Using VASP with PBEsol, we search for the biaxial strain in the (110) plane at which the Fermi velocity of ScS (rock salt) equals 7.41 ×10⁵ m/s to within 0.01 ×10⁵ m/s. Only the following settings can be computed: -1.5, -0.75, 0, +0.75 and +1.5 %.

The first run, at 0 %, gives 7.52 ×10⁵ m/s. The value is above the target. With only one run we cannot yet tell the direction, so we try -0.75 % next, which gives 7.54 ×10⁵ m/s.

That took us further from the target, so we try +0.75 % instead, on the other side, and obtain 7.41 ×10⁵ m/s. The result is within the tolerance of the target value, so no further runs are needed. In total the search took three runs.